At what biaxial strain in the (11-20) plane does the volume per atom of ZnCdSeS (P3m1) reach 23.18 Å³, within 0.05 Å³? Calculations with LDA in VASP answer this. Only -1.5, 0, +1.5 and +3 % can be used as settings.

At 0 %, the first result is 22.81 Å³. A value that is too low calls for a change of setting. It is known that stretching a crystal usually gives it more volume. This points to +1.5 %. With +1.5 %, the value is 23.15 Å³. That is within the allowed distance from 23.18 Å³. The search is complete.